Of 12 crystals of space group Amm2, I want the one whose effective hole mass is 0.39 mₑ, within 0.05 mₑ. Calculations with GLLB-SC in GPAW are done for one candidate at a time. The structures used here come from earlier relaxations with PBEsol.

Earlier calculations already give the band gap for every candidate. These values are collected in the following table.

| candidate | band gap (eV) |
|---|---|
| Al3BAs4 | 0.832 |
| Zn3HgSe2S2 | 1.726 |
| Tl2ICl | 2.730 |
| Mg3CdH5F3 | 5.218 |
| TaPb2BiO6 | 3.056 |
| Mg3CdH6F2 | 5.299 |
| Zn2Cd2Te2SeS | 1.227 |
| Hf3SnO8 | 5.522 |
| PbTiO3 | 3.276 |
| GaIn3P4 | 1.367 |
| Si3PbC4 | 1.458 |
| CaTiO3 | 4.402 |

Earlier results for crystals of space group Amm2 show that those with a larger band gap mostly have a larger effective hole mass. This guides the choice of the next candidate.

I start with CaTiO3, which gives 1.42 mₑ. Since the value is too high, a smaller band gap is needed. Zn2Cd2Te2SeS has 1.227 eV and gives 0.24 mₑ. A linear estimate from the last two results gives a band gap of about 1.631 eV. The closest remaining candidate is Zn3HgSe2S2 (1.726 eV). Its result is 0.28 mₑ. A straight line through the last two results puts the target at a band gap of about 3.098 eV. Of those left, TaPb2BiO6 comes nearest (3.056 eV). It gives 0.76 mₑ. Too high, so I pick Tl2ICl, whose band gap is smaller at 2.730 eV. Its result is 0.37 mₑ. With this, the crystal that meets the target of 0.39 mₑ is found, and the search ends.